**CsYCdSe3 (Cmcm): setting the formation energy by changing the share of Se replaced by Te**

This search looks for the share of Se replaced by Te at which the formation energy of CsYCdSe3 (Cmcm) comes to -1.154 eV/atom, within 0.010 eV/atom. Each run uses PBE in VASP 6.6.1. Only the values 0, 16.7, 66.7, 83.3 and 100 % can be sampled in the calculations.

At 0 %, the first run gives -1.379 eV/atom.

Run one used the outermost setting, and the value came out too low. The remaining settings are all on one side. The search moved to 66.7 %. This run gave -1.192 eV/atom.

From a straight line through the last two points, the target lies at about 80 %. The run at 83.3 % gives -1.149 eV/atom.

The result is within the tolerance, so the search stops. In total we made three runs.